We look for a crystal among 9 films with (010) faces whose electron affinity is 2.02 eV, to within 0.10 eV. Each candidate is calculated in turn, using AM05 in SIESTA. The atomic positions and cell shapes were taken from a prior r2SCAN relaxation. Earlier calculations provide one band gap per candidate. The table lists these values.

```
candidate       crystal structure              film  band gap (eV)
Al4GaSb5(010)                Imm2            10.9 Å            0.6
Pb3TeSe2(010)                C2/c            13.2 Å            0.8
Si2Ge3Sn(010)                Imm2  12.1 Å, H-capped            0.7
ZnSiAsP(010)                   Cc             3.9 Å            1.3
LiBO2(010)                 P2_1/c            10.9 Å            5.7
Ta2O5(010)                   Pmmn            19.5 Å            0.9
OsP2(010)                    Pnnm            14.7 Å            0.5
ZrTiO4(010)                P2_1/m             5.8 Å            4.0
Ge2Sb2Te5(010)                 Cm            12.0 Å            0.5
```

Among films with (010) faces, a larger band gap mostly goes with a smaller electron affinity. The search uses this rule to choose the next candidate.

First, Pb3TeSe2(010) is calculated. The result is 3.82 eV.

This is too high. A crystal with a larger band gap is next: ZrTiO4(010), with 4.0 eV. It gives 3.33 eV.

The value is above the target. The next candidate needs a larger band gap. LiBO2(010) has 5.7 eV and gives 0.74 eV.

After three runs, the screening stops without a suitable crystal. The wanted band gap should lie between 4.0 eV and 5.7 eV, given the results and the rule that guided the search. No candidate left to try falls inside this window. The nearest value came from LiBO2(010), with 0.74 eV.